Calculations with PBE in VASP 6.6.1 are made one candidate at a time, to find which of 12 crystals that contain cobalt has a density of states near the Fermi level of 0.352 states/eV per atom, within 0.030 states/eV per atom. Previous calculations supply the mean nearest-neighbour distance for all of the candidates, collected here.

| candidate | structure | mean nearest-neighbour distance (Å) |
|---|---|---|
| Mn2FeCo | P4/mmm | 2.448 |
| CoNiSi2 | P2_1 | 2.338 |
| CoNiPd | P3m1 | 2.508 |
| HfVCo4Si4 | Cmmm | 2.345 |
| MnCoB8 | P2/m | 1.778 |
| Al2CoNi2Ge | P4mm | 2.498 |
| Hf2CoRu3Si4 | C222 | 2.449 |
| CoNiSi2Bi2 | R3m | 2.486 |
| Co3CuTe4 | P2/m | 2.611 |
| TiNbCo2 | Pmm2 | 2.519 |
| CoNi2Pt | R3m | 2.511 |
| LuCo2 | cubic Laves | 2.645 |

Among crystals that contain cobalt, a larger mean nearest-neighbour distance has mostly gone together with a higher density of states near the Fermi level in earlier results, and that pattern guides the search.

To begin, CoNiSi2Bi2 is calculated. Its density of states near the Fermi level is 0.531 states/eV per atom. Above the target, then. Next in line is HfVCo4Si4, chosen for its smaller mean nearest-neighbour distance of 2.345 Å, and it gives 0.591 states/eV per atom. Here HfVCo4Si4 goes the wrong way, which shows that mean nearest-neighbour distance is not the whole story. The search continues. Since the value is above the target, CoNiSi2 follows, its mean nearest-neighbour distance of 2.338 Å being smaller. It returns 0.418 states/eV per atom. Too high, then. Next is MnCoB8, whose mean nearest-neighbour distance of 1.778 Å is smaller, and it yields 0.352 states/eV per atom. That matches the target of 0.352 states/eV per atom, so this crystal is the one sought.